We searched for the biaxial strain in the (100) plane that brought the density of states near the Fermi level of MnFeNi2 (Pmmm) to 0.834 states/eV per atom, to within 0.004 states/eV per atom, using PBE calculations in GPAW 26.7.0. Only a fixed set of settings was available for the simulations: -2, -1, 0, +1 and +2 %.

The initial run was made at 0 % and gave 0.874 states/eV per atom.

The first value was too high. Without knowing which way to move, we ran a second calculation at −2 %, which gave 0.961 states/eV per atom.

According to a linear estimate from the last two points, the target lay at about +0.9 %. The run at +1 %, the nearest setting, gave 0.845 states/eV per atom.

Since the last step had not gone far enough, a run at +2 % followed. It gave 0.826 states/eV per atom.

In the end the target of 0.834 states/eV per atom was bracketed but not met. The results for the neighbouring settings +1 % and +2 % both fell outside the tolerance, with +2 % nearer at 0.826 states/eV per atom. Joining them with a straight line gave an estimate of about +1.6 % for the point where the target would be reached.